PBE+D3(BJ) calculations in SIESTA are used to find the strain along [0001] under uniaxial stress at which the density of Ga2TeSe (P-3m1) equals 5.304 g/cm³ to within 0.006 g/cm³. Runs are available at -3.6, -2.4, -1.2 and 0 % and at no other settings.

The first run, at 0 %, gives 5.173 g/cm³. The value obtained so far is too low. Since stretching a crystal usually lowers its density, the next run uses -2.4 %, which gives 5.261 g/cm³. A straight line through the last two runs reaches the target at about -3.6 %. The nearest available setting is -3.6 %, which gives 5.302 g/cm³. This is within the tolerance, so the search is complete.